# Finding the strain along [11-20] under uniaxial stress at which ZrHfNbN3 (P-3m1) reaches the wanted transverse strain

The task was to find, by calculation with PET-OMAD-S in UPET 0.3.1, the strain along [11-20] under uniaxial stress at which ZrHfNbN3 (P-3m1) has a transverse strain of −0.6 % within 0.1 %. Keep in mind that we can run it at -2, -1, +1 and +2 %, and at no other setting.

I started at −1 %, which gave 0.3 %. Up to now the value is too high. It is known that a crystal that is stretched in one direction usually shrinks across it. Following that, the search moves on to +2 %, where the result is −0.6 %. This result is close enough to −0.6 %, so no further runs are needed. The search took two runs in total.